# Finding the thickness of a film with (010) faces that gives Ni3Pd2PtSi3 (Amm2) its wanted mean nearest-neighbour distance

This search targets a mean nearest-neighbour distance of 2.3388 Å, within 0.0010 Å, for Ni3Pd2PtSi3 (Amm2). The variable is the thickness of a film with (010) faces, and PBE calculations in VASP supply each value. Only the settings 5.3, 10.6, 15.9 and 21.3 Å enter the calculations, so the answer must come from among them.

The search starts at 21.3 Å, where the result is 2.3641 Å. With the first run at the edge of the range and its value too high, every remaining candidate lies on one side. The search turns to 10.6 Å and obtains 2.3551 Å. We continue in the same direction to 5.3 Å, since the last step did not go far enough. It gives 2.3389 Å. The value now falls within the tolerance, which ends the search after three runs.